Search for Al2GaAsP2 (P3m1): at what biaxial strain in the (10-10) plane is the mean nearest-neighbour distance equal to 2.355 Å, within 0.003 Å? Each run is a PET-OMAD-S calculation in UPET. Runs are available only at -3, -1.5, 0, +1.5 and +3 %.

First run: 0 %, giving 2.376 Å. The value is too high, and stretching a crystal usually moves its atoms apart. So -3 % comes next. It gives 2.338 Å. The last two runs, joined by a straight line, point to about -1.7 %. The closest available setting is -1.5 %, which gives 2.357 Å. This meets the target of 2.355 Å. No further runs.